For GePb5C4 (R3m), we search for the pressure that gives a lattice parameter a of 3.7564 Å within 0.0020 Å, using MACE-MPA-0 in MACE 0.3.16. Runs exist only at the following settings: 0, 0.5, 1, 1.5 and 2 GPa.

The first run, at 0 GPa, gives 3.7889 Å.

Because the value is too high and pressure usually shortens the lattice parameters, the search chooses 1 GPa next. That run returns 3.7726 Å.

The last two runs, joined by a straight line, point to about 1.99 GPa. The closest available setting, 2 GPa, gives 3.7573 Å.

The result is close enough to the target, and no further run is needed.